**Searching crystals that contain tellurium for a target density**

This part records a search among 12 crystals that contain tellurium for a density of 6.0 g/cm³, within 0.1 g/cm³. Each candidate was calculated on its own with PBE+D3(BJ) in VASP.

Each candidate is listed below with its mean atomic mass, known in advance.

```
candidate     structure  mean atomic mass (u)
In2Sb2Te3Se3        R3m                 109.3
ScSbTe2Se2        P-6m2                  96.6
InSbTe3             P-1                 123.9
Sb4Te4SeS          C2/m                 110.8
ZrHfTaVTe8         P2/m                 126.9
Bi6TeSe5           P3m1                 148.0
PbSb4Te7          P-3m1                 132.3
Ti2TeSe3          P-3m1                  76.7
W2TeSe3            Pmm2                 122.0
ScTaTe2O2          P3m1                  85.5
Ta2W2TeSe7         P3m1                 117.5
W4TeSe7              Cm                 118.0
```

Among crystals that contain tellurium, the earlier calculations mostly pair a higher mean atomic mass with a higher density. I applied this rule only to crystals that contain tellurium when choosing the next candidate. For the first candidate, Bi6TeSe5, I obtained 8.2 g/cm³. Too high. I picked W4TeSe7 next, with a lower mean atomic mass of 118.0 u, and obtained 9.6 g/cm³. With W4TeSe7 the value moved away from the target, which the rule of thumb did not predict. The mean atomic mass is not the whole story, and I continued. To bring the value down, I turned to a crystal with a lower mean atomic mass. That was Ti2TeSe3, at 76.7 u, which gave 5.9 g/cm³. The value is close enough to 6.0 g/cm³, so this crystal is the one I wanted, found after three runs.